The aim is to find the biaxial strain in the (001) plane at which ZrSi2SnO8 (Immm) has an effective electron mass of 0.386 mₑ, within 0.010 mₑ. The effective electron mass is calculated with PBEsol in Quantum ESPRESSO. For this search, runs are limited to -4.5, -3, -1.5 and 0 %.

Starting point: -4.5 %, with a result of 0.997 mₑ. The first run used the outermost setting and gave a value that is too high. Only settings on one side remain, so the next run uses -1.5 %. It gives 0.391 mₑ. The value is within the tolerance. The search ends.